Finding a crystal with a given minimum direct gap among sheets that contain bromine

We search 9 sheets that contain bromine for one with a minimum direct gap of 3.533 eV. A deviation of up to 0.100 eV is accepted. Each candidate is calculated in turn with PBEsol in the unnamed code.

Earlier calculations give the mean nearest-neighbour distance of each candidate. The table lists them.

| candidate | mean nearest-neighbour distance (Å) |
|---|---|
| Sn2BrN | 2.367 |
| MgCdBr4 | 2.694 |
| Ge2BrN | 2.160 |
| CdBr2 | 2.768 |
| Pb2BrN | 2.445 |
| IrBr3 | 2.476 |
| Sn4BrN4Cl3 | 2.291 |
| Ge4Br4NCl | 2.253 |
| AlBr3 | 2.498 |

Earlier results for sheets that contain bromine show a pattern. Those with a larger mean nearest-neighbour distance mostly have a larger minimum direct gap. This guides our choice among them.

1. We start with Ge2BrN. The calculation gives 1.046 eV.
2. The value lies below the target. So the next candidate should have a larger mean nearest-neighbour distance. We take IrBr3, whose mean nearest-neighbour distance is 2.476 Å. The result is 1.797 eV.
3. This result is too low. A crystal with a larger mean nearest-neighbour distance is tried next. That is MgCdBr4, with a mean nearest-neighbour distance of 2.694 Å. It gives 3.518 eV.

The value meets the target of 3.533 eV. The search ends with this crystal.